Calculations with HSE06+D3(BJ) in the unnamed code are used to find the strain along [11-20] under uniaxial stress at which the minimum direct gap of Ga3InSe4 (P3m1) comes to 1.26 eV, within 0.02 eV. All geometries had first been relaxed with PBE+D3(BJ), a different method from the one used here. The available runs cover -2.4, -1.2, 0, +1.2 and +2.4 % and nothing in between.

The first run, at 0 %, gives 1.38 eV.

The result lies above the target, and one run cannot tell whether to raise or lower the setting. A second run at −1.2 % probes this and gives 1.48 eV.

Treating the change between the last two runs as linear, we expect the target near +1.4 %. The run at +1.2 %, the nearest available, gives 1.27 eV.

That meets the target: at +1.2 %, the value is 1.27 eV, after three runs in all.